At which biaxial strain in the (001) plane would the strain normal to the plane of ZrHfPb2O6 (Pmm2) come to -1.427 %, within 0.200 %? This was determined by PBEsol calculations in VASP 6.6.1. The workflow allowed runs at -2, -1, +1 and +2 % and at no other settings.

The search began at +1 %, which gave -0.856 %. Because a crystal that is stretched in a plane usually gets thinner across it, a result that was too high indicated which side to search next. The workflow ran +2 % and obtained -1.543 %.

This met the tolerance, and no further runs were needed. In total, two runs were made. Interpolated between the runs, the setting for exactly -1.427 % was about +1.83 %.